Picking one of the crystals of three elements by its maximum zone-centre phonon frequency without LO shift

The goal is a maximum zone-centre phonon frequency without LO shift of 564 cm⁻¹, within 20 cm⁻¹. The candidates are 15 crystals of three elements. We compute them one by one using PET-OMat-S in UPET 0.3.1.

The table below lists the volume per atom for each candidate. These values come from earlier calculations.

```
candidate  structure  volume per atom (Å³)
Fe2Ni5Pt        Pmmm                  11.7
Zr2NiPd       P4/mmm                  17.6
Mg2AlTl        F-43m                  22.7
Ti3NbN4       P4/mmm                  10.0
Li2TiAl      Heusler                  14.9
FeNiPt2         P3m1                  13.8
Cu5Au3Sn8         Pm                  21.1
Zn3SnSe4      P4/mmm                  21.6
HfTiN           Cmmm                  14.0
Si5PbN8          I-4                  10.9
Fe4CoNi3        P4mm                  11.3
Li2FeO3       Cmc2_1                  11.1
VMnC           I-4m2                  10.5
In2Ni6C        Fm-3m                  12.1
Cu3AuCl4      I4/mmm                  18.3
```

We can lean on earlier results for crystals of three elements. In those, the maximum zone-centre phonon frequency without LO shift is mostly lower where the volume per atom is larger. So we pick candidates with that in mind.

The first candidate is Fe4CoNi3. Its maximum zone-centre phonon frequency without LO shift comes out at 302 cm⁻¹.

Below target. We go to Ti3NbN4, with its smaller volume per atom of 10.0 Å³, and get 564 cm⁻¹.

Ti3NbN4 meets the target. It gives 564 cm⁻¹. The search took two runs.